Picking a crystal from films with (001) faces that contain platinum by its surface energy

Which of 13 films with (001) faces that contain platinum had a surface energy of 2.30 J/m², within 0.06 J/m²? To find out, we calculated the surface energy of one candidate at a time, using EAM in LAMMPS.

Earlier calculations had given us the mean nearest-neighbour distance for each candidate. The table below lists them.

```
candidate      crystal structure    film  mean nearest-neighbour distance (Å)
Ni3CuPt2(001)               P2/m   6.2 Å                               2.4942
Pt(001)                      fcc  15.6 Å                               2.7248
Pt2Mo(001)                  Immm   4.1 Å                               2.6006
Al2Cu2Pt(001)               C2/m  17.8 Å                               2.6009
Pd2Pt(001)                I4/mmm  17.8 Å                               2.7329
Co3Ni2Pt(001)           I4_1/amd  10.5 Å                               2.5141
Pd3Pt2(001)                 Immm   7.0 Å                               2.6671
Ag2Pt3(001)                 C2/m   9.0 Å                               2.7182
CoNiPt(001)                 P2/m  12.8 Å                               2.5122
Fe2CoPt(001)                Cmcm   6.1 Å                               2.4355
AuPt3(001)                  C2/c   4.6 Å                               2.7043
Pd2Pt3(001)                 C2/m   4.4 Å                               2.6674
Au8Pt(001)                I4/mmm   6.1 Å                               2.7569
```

Our choice was guided by earlier results for films with (001) faces that contain platinum. In those, a larger mean nearest-neighbour distance had mostly come with a lower surface energy.

We began with Pd2Pt(001) and obtained a surface energy of 1.39 J/m². This was too low, so next we chose a crystal with a smaller mean nearest-neighbour distance: Co3Ni2Pt(001), whose mean nearest-neighbour distance is 2.5141 Å. It gave 2.04 J/m². Since the value was too low, the next candidate needed a smaller mean nearest-neighbour distance. We took Fe2CoPt(001) (2.4355 Å), which gave 2.28 J/m². That was close enough, and we had found the crystal we were after.